Which of these 14 crystals that contain tantalum has a density of states near the Fermi level of 1.095 states/eV per atom, within 0.040 states/eV per atom? We calculate the density of states near the Fermi level one candidate at a time, using PBE in FLEUR. The input structures had already been relaxed using LDA. The table lists the known mean atomic mass of each candidate.

\begin{tabular}{lr}
\hline
candidate & mean atomic mass (u) \\
\hline
TaNi3CuW (R3m) & 100.7 \\
TaN (rock salt) & 97.5 \\
TaNbC2 (P4/mmm) & 74.5 \\
TaWC2 (R-3m) & 97.2 \\
Hf2TaNbCN3 (P4mm) & 85.6 \\
TiTaNbMo3 (Cmm2) & 101.6 \\
TaSiC2 (P6\_3mc) & 58.3 \\
Ta3SiC2 (P-3m1) & 99.2 \\
TaN (P-62m) & 97.5 \\
TaNbC2 (R-3m) & 74.5 \\
TaNb5 (P2/m) & 107.6 \\
TiTaW2 (Cmm2) & 149.1 \\
TaAl3 (I4/mmm) & 65.5 \\
Ta2GeSnC2 (P3m1) & 96.2 \\
\hline
\end{tabular}

The choice follows a trend seen in earlier results. For crystals that contain tantalum, those with a higher mean atomic mass mostly have a higher density of states near the Fermi level.

We start with TaN (rock salt). Result: 0.397 states/eV per atom. Too low. Next is a crystal with a higher mean atomic mass: TiTaW2, at 149.1 u. It gives 1.085 states/eV per atom. This crystal fits the target 1.095 states/eV per atom. The search ends here, after two runs.